We want to find the biaxial strain in the (001) plane at which GaInP2 (P-4m2) has a volume per atom of 22.95 Å³, give or take 0.05 Å³. The runs use PBEsol in VASP 6.6.1. Calculations are possible at -1.5, 0, +1.5 and +3 %, and at no other settings.

Running at 0 % first, we obtain 22.63 Å³.

The result so far is too low. Since stretching a crystal usually gives it more volume, the next run moves to +1.5 %, which gives 22.96 Å³.

The result falls within the tolerance, which completes the search.

Exactly 22.95 Å³ would correspond to about +1.45 %, going by interpolation between the runs.